The Fermi velocity of LiInO (P4/mmm) is to be brought to 7.174 ×10⁵ m/s (tolerance 0.050 ×10⁵ m/s) by varying the biaxial strain in the (110) plane. Each run uses WC in Quantum ESPRESSO. Before these calculations, each structure was relaxed with PBEsol. Only the following settings are open for runs: 0, +1.5, +3 and +4.5 %.

Starting at +1.5 %, the result is 7.561 ×10⁵ m/s. Result too high, direction unknown from one point. Run at +3 % gives 7.169 ×10⁵ m/s. The target was 7.174 ×10⁵ m/s, and this result is within tolerance. Done.